# Li4GeCO6 (C2): pressure required for a given band gap

The pressure is sought at which Li4GeCO6 (C2) has a band gap of 5.14 eV (tolerance 0.01 eV). Runs are done with r2SCAN in the unnamed code. No settings other than 0, 4, 8, 12 and 16 GPa can be run.

A first run at 12 GPa gives a value of 5.18 eV. Too high. With one point the trend is unknown, so 16 GPa is tried next, giving 5.21 eV. Fitting a straight line to the last two results puts the target near 6.7 GPa. A run at 8 GPa, the nearest available setting, yields 5.14 eV. That meets the target of 5.14 eV within the set tolerance, so no further runs are needed.